Using G0W0@r2SCAN in VASP, we search for the biaxial strain in the (010) plane that gives Ga2AsP (Cm) a minimum direct gap of 1.552 eV, within 0.030 eV. The crystal structures had been relaxed with r2SCAN before these calculations. At settings other than 0, +1, +2 and +3 %, no runs could be done.

At 0 %, the first calculation gives 2.164 eV. With the first run at the limit of the range and its value too high, only the settings on the far side were left to try. +1 % came next and gave 2.010 eV.

The value approached the target but did not reach it, so +2 % is tried next and gives 1.778 eV. The last two runs give a linear estimate of about +3.0 %. The nearest setting to this is +3 %, where the result is 1.541 eV. This is within the tolerance, so the search ended after four runs.